Aim: find among 10 sheets that contain tellurium one whose interlayer binding energy is 0.25 J/m², within 0.01 J/m². Candidates are run one by one with PBE+D3(BJ) in Quantum ESPRESSO.

From earlier work, the layer spacing of each candidate is as follows.

\begin{tabular}{lrr}
\hline
candidate & form & layer spacing (Å) \\
\hline
BiSbTe3 & parallel, Te over a deeper Te & 10.047 \\
SnTe2 & turned 180°, Te over Sn & 6.035 \\
Bi2Te3 & parallel, Te over Te & 11.335 \\
Bi2TeSe2 & parallel, Se over Se & 10.806 \\
Sb2Te2Se & parallel, Te over Sb & 10.151 \\
Bi2Te2Se & turned 180°, Te over Te & 11.074 \\
B2TeS2 & parallel, S over a deeper S & 9.581 \\
Ge2P2Te & turned 180°, P over P & 10.863 \\
Sb2Te3 & parallel, Te over Te & 11.133 \\
InTe & turned 180°, Te over In & 8.798 \\
\hline
\end{tabular}

Previous results suggest that, for sheets that contain tellurium, the interlayer binding energy is mostly lower where the layer spacing is larger. Candidates are picked with this in mind.

1. The first candidate is Sb2Te2Se, and its interlayer binding energy comes out as 0.38 J/m².
2. That is too high, so a crystal with a larger layer spacing is next: Ge2P2Te, whose layer spacing is 10.863 Å. It gives 1.21 J/m².
3. Ge2P2Te does not follow the rule of thumb: its result is further from the target. Layer spacing alone is not enough to guide the choice, and we go on. As the result is above the target, the next candidate should have a larger layer spacing. Bi2Te3, at 11.335 Å, comes out at 0.23 J/m².
4. A straight line through the last two results puts the target at a layer spacing of about 11.325 Å. Of those left, Sb2Te3 (11.133 Å) is nearest, and it gives 0.25 J/m².

With 0.25 J/m² for Sb2Te3, the target of 0.25 J/m² is met, and the search ends after four runs.